**A screen of crystals of space group Cm by minimum direct gap**

Out of 13 crystals of space group Cm, which one has a minimum direct gap of 2.0 eV (within 0.2 eV)? To find out, we calculated the minimum direct gap for the candidates one after the other, using mBJ in VASP 6.6.1. We did not relax the structures in this step. They had already been relaxed with PBE. Here is the mean atomic mass of each candidate, which is known before the search starts.

```
candidate,mean atomic mass (u)
ScBiO3,60
In2SiGeO7,40
ZnCdSn2O6,51
ZrSiN2O,33
HfSiN2O,50
AlInO3,38
Al2GaIn2Sb5,96
Cd4Se3S,90
TaNbSe5,96
Si3Ge5,56
ScGaO3,33
Cd2HgO3,79
TiSiN2O,24
```

Earlier results for crystals of space group Cm show that those with a higher mean atomic mass mostly have a smaller minimum direct gap. We used this to guide which candidate to try.

First we calculated HfSiN2O: 4.6 eV. Since this is too high, the next candidate should have a higher mean atomic mass. We chose Cd4Se3S (90 u) and got 2.0 eV. That is close enough, so this is the one.